### WMoTe4 (P2_1/m): finding the strain along [100] under uniaxial stress that gives the wanted density

The task is to find the strain along [100] under uniaxial stress that brings the density of WMoTe4 (P2_1/m) to 8.80 g/cm³, within 0.01 g/cm³. Calculations with PBE+D3(BJ) in VASP answer it. At present the workflow accepts just the settings 0, +1.5, +3 and +4.5 %.

Our first run uses 0 % and returns 8.93 g/cm³. The result so far is too high. Since stretching a crystal usually lowers its density, the search moves to +3 %, which gives 8.84 g/cm³.

A linear estimate from the last two runs puts the target near +4.3 %. We run the nearest available setting, +4.5 %, and get 8.79 g/cm³. That meets the tolerance, and the search for 8.80 g/cm³ ends here.